## Finding the thickness of a film with (11-20) faces that gives CdHgTeSe (P3m1) a chosen ionisation energy

For CdHgTeSe (P3m1), an ionisation energy of 5.51 eV is targeted, with a tolerance of 0.02 eV. The thickness of a film with (11-20) faces is varied, and each setting is calculated with PBEsol+D3(BJ) in SIESTA. Before these calculations, all structures were relaxed with PBE. The search is restricted to 4.5, 6.8, 9.1 and 11.4 Å, since runs are possible at these settings alone.

The first run, at 6.8 Å, gives 5.40 eV. This value is too low. A single run does not show which way to go, so a second run is made at 11.4 Å. It gives 5.21 eV. The search must go the other way. The run at 4.5 Å gives 5.52 eV. With this result, the target of 5.51 eV is met within the tolerance. The search is complete.